## Biaxial strain in the (110) plane required for a given minimum direct gap in Cs2RbF3 (I4/mmm)

The search determines the biaxial strain in the (110) plane at which the minimum direct gap of Cs2RbF3 (I4/mmm) reaches 5.20 eV to within 0.01 eV, using PBE calculations in CP2K. Values exist only at -1.2, 0, +1.2 and +2.4 %, with no intermediate settings.

Run one, at 0 %, gives 5.32 eV.

The result exceeds the target, and a single run fixes no direction, so a trial at +1.2 % is made, giving 5.20 eV. The result matches the target of 5.20 eV within the tolerance, so the search ends after two runs.